Question: at which biaxial strain in the (001) plane does the minimum direct gap of KLaTi2O6 (I-42m) reach 3.357 eV, within 0.020 eV? I answer it with HSE06 calculations in the unnamed code. Before these calculations I had relaxed all crystal structures with PBEsol. The settings available to me are -1.5, 0, +1.5 and +3 %, and no others.

The first setting I try is 0 %. Result: 3.478 eV.

That is too high, and one run does not tell me which way to move, so I try +3 % next. It gives 3.265 eV.

The linear estimate from the last two runs is about +1.7 %. Nearest setting available: +1.5 %. Result: 3.364 eV.

Close enough to 3.357 eV. I stop the search after three runs.